This part of the report searches for the thickness of a hydrogen-capped film with (001) faces that gives Si (diamond) a band gap of 1.87 eV, within 0.06 eV, based on calculations with PBEsol in Quantum ESPRESSO 7.5. Only the settings 5.4, 10.9, 16.3 and 21.7 Å were available for the runs.

At 10.9 Å, the first calculation gives 1.09 eV. This value is lower than the target, and to find out which way to go a second run was made at 16.3 Å, which gives 0.81 eV. The last step went in the wrong direction, so the next run was made on the other side at 5.4 Å, which gives 1.91 eV. As this falls within the allowed deviation from 1.87 eV, the search stopped here, having taken three runs in total.